This section concerns the biaxial strain in the (001) plane needed for the density of ZrFe2 (cubic Laves) to reach 8.081 g/cm³, within a tolerance of 0.006 g/cm³. I ran PBEsol calculations in GPAW at successive settings. Calculations can be carried out only at the following settings: -1.5, -1, -0.5 and 0 %.

I began at -1.5 % and obtained 8.205 g/cm³.

It is known that stretching a crystal usually lowers its density. As my value so far was too high, I moved to -1 %, where the calculation gave 8.163 g/cm³.

The last two runs, joined by a straight line, point to about -0.02 %. At 0 %, the closest available setting, I obtained 8.083 g/cm³.

The result agrees with the target within the tolerance, and the search was complete after three runs.